### Screening crystals of space group P-6m2 for a given volume per atom

I went looking among 12 crystals of space group P-6m2 for one with a volume per atom of 11.96 Å³ (tolerance 0.90 Å³), running UPET 0.3.1 with PET-MAD-S 1.6+D3(BJ) on one candidate after another.

The mean atomic mass is already known for every candidate, and I list it below.

| candidate | mean atomic mass (u) |
|---|---|
| La2Se2S | 94 |
| AlGaIn2Se6 | 80 |
| ScAlN2 | 25 |
| BaScGeH | 64 |
| Y4As2Se3 | 82 |
| GaInSeS | 74 |
| WTeS | 114 |
| ZnPbTe2 | 132 |
| WTeSe | 130 |
| Y4As2S3 | 67 |
| GaBN2 | 27 |
| GaS | 51 |

Earlier results for crystals of space group P-6m2 show that those with a higher mean atomic mass mostly have a larger volume per atom, so I used that to guide my choice. I started with GaInSeS, whose volume per atom came out at 25.08 Å³. Too high. Next I took ScAlN2, whose mean atomic mass is lower (25 u), and got 11.58 Å³. That makes this the crystal I was after, matching 11.96 Å³ closely enough.